Selecting from films with (110) faces that contain selenium by work function

Among 10 films with (110) faces that contain selenium, one with a work function of 5.050 eV (tolerance 0.100 eV) is sought. Each candidate is calculated separately, PBEsol in VASP.

The candidates and their mean nearest-neighbour distances, as found in earlier calculations, are as follows.

\begin{tabular}{lrrr}
\hline
candidate & crystal structure & film & mean nearest-neighbour distance (Å) \\
\hline
LaSe(110) & – & 8 Å, La at the surface & 2.952 \\
CuSe(110) & – & 8 Å, Se at the surface & 2.288 \\
CdSe(110) & rock salt & 12.0 Å & 2.704 \\
Eu2TeSe(110) & P4/mmm & 6.2 Å & 3.003 \\
Cu2TeSe(110) & – & 8 Å, Te at the surface & 2.391 \\
LuSe(110) & rock salt & 5.9 Å & 2.723 \\
Lu3Sc2Se5(110) & – & 10 Å, Sc at the surface & 2.674 \\
LaYSe2(110) & – & 8 Å, Y at the surface & 2.871 \\
AgSe(110) & zinc blende & 6.2 Å & 2.494 \\
TeSe(110) & P4/mmm & 11.6 Å & 2.865 \\
\hline
\end{tabular}

In earlier results for films with (110) faces that contain selenium, mean nearest-neighbour distance and work function mostly move in opposite directions: a larger mean nearest-neighbour distance goes with a smaller work function. The next candidate is chosen on that basis.

1. Run 1, LuSe(110): 3.236 eV.
2. To bring the value up, Cu2TeSe(110) is chosen for its smaller mean nearest-neighbour distance (2.391 Å). Result: 5.042 eV.

This crystal matches the target within the tolerance, which ends the search after two runs.